Searching crystals of two elements for a target maximum zone-centre phonon frequency without LO shift

Can one of 12 crystals of two elements reach a maximum zone-centre phonon frequency without LO shift of 209.65 cm⁻¹? A match within 10.00 cm⁻¹ counts. We test candidates one after another with GFN1-xTB, run in tblite. For each candidate, the table shows its known mean atomic mass.

```
candidate        mean atomic mass (u)
SiSn (P-6m2)                       73
PtRu7 (Fmm2)                      113
SiSn (wurtzite)                    73
AlRh7 (Fm-3m)                      93
SiSn3 (P6_3mc)                     96
SiSn (Pmma)                        73
Si7Sn (R3)                         39
Ge5Sn7 (P3m1)                     100
SiGe3 (R3m)                        61
Ru11W (R32)                       108
Si7Sn3 (R3m)                       55
TiS2 (Fd-3m)                       37
```

Earlier results for crystals of two elements show a pattern. Those with a higher mean atomic mass mostly have a lower maximum zone-centre phonon frequency without LO shift. This guides the choice of the next candidate.

The search begins with AlRh7. The calculation gives 276.26 cm⁻¹. Too high. Ru11W has a higher mean atomic mass, namely 108 u, so it comes next. It gives 206.63 cm⁻¹. This crystal is the one that was sought, and the search stops.